The question is which of 8 crystals of two elements has a band gap of 1.73 eV, within 0.08 eV. The band gap is calculated for one candidate at a time with r2SCAN+D4 in the unnamed code. Earlier calculations provide formation energy for all candidates, as summarised below.

| candidate | formation energy (eV/atom) |
|---|---|
| NaSe (P6_3/mmc) | -0.99 |
| CoAl (CsCl type) | -0.56 |
| Na2Te (antifluorite) | -1.11 |
| CdS (rock salt) | -0.75 |
| Li2O2 (P6_3/mmc) | -1.56 |
| Nb2O5 (C2/c) | -2.94 |
| PbSe (Cmcm) | -0.64 |
| Al4C3 (R-3m) | -0.23 |

For crystals of two elements, earlier results show that a higher formation energy mostly goes with a smaller band gap. This was used to guide the choice. For Na2Te, taken as the first candidate, 2.69 eV is obtained. Too high a value is obtained, so the search moves to a higher formation energy. Al4C3, at -0.23 eV/atom, gives 1.70 eV. This is therefore the crystal that was being looked for, with the target of 1.73 eV met within tolerance.